This entry records a search among 12 crystals that contain scandium for one with an effective electron mass of 0.59 mₑ, within 0.02 mₑ. Candidates are calculated one after another with r2SCAN, using the unnamed plane-wave code. Earlier calculations give the following band gap for the candidates:

```
candidate      structure  band gap (eV)
Sc2Al2InN5           R3m            1.3
ScPb2SbO6          Fm-3m            3.3
ScInO3              R-3c            2.6
SrSc2ZrO6            R32            3.7
YMgScO4             Aem2            4.2
Sc2Al2Ga2InN7       Imm2            1.8
Sc2SiSnO7             Cm            4.7
ScAlSb2O6            R3m            3.7
Sc2AlN3               R3            2.1
Sc4AlN5             C2/m            0.6
ScAlIn4As6          P3m1            0.9
ScAlGaInO6            R3            3.8
```

In earlier results for crystals that contain scandium, those with a larger band gap have mostly had a larger effective electron mass. This trend, which holds for crystals that contain scandium, is used to guide the choice.

Starting with Sc2AlN3, the result is 0.74 mₑ.

Too high, so Sc2Al2InN5 is chosen next for its smaller band gap of 1.3 eV. Its result is 0.52 mₑ.

A linear estimate from the last two results points to a band gap of roughly 1.6 eV. The closest remaining candidate is Sc2Al2Ga2InN7, at 1.8 eV, which gives 0.59 mₑ.

This is the crystal that matches 0.59 mₑ, so the search finishes here.